**Adjusting the share of Mo replaced by Au to obtain a chosen density for Mo (bcc)**

Using GPAW 26.7.0 with PBEsol, runs at several settings were made to find the share of Mo replaced by Au at which the density of Mo (bcc) is 16.8 g/cm³, within 0.4 g/cm³. Only the settings 0, 25, 50, 75 and 100 % were available for the runs.

The first run, at 0 %, gives 10.4 g/cm³. A value below the target was obtained in the first run, which used a setting at one end of the range. The search is therefore continued on the one remaining side, with 50 %. The result is 14.9 g/cm³. According to a straight line through the last two points, the target lies at about 71 %. The nearest setting that can be used is 75 %, which gives 17.0 g/cm³. With 17.0 g/cm³ at 75 %, the target of 16.8 g/cm³ is met, and the search was completed in three runs.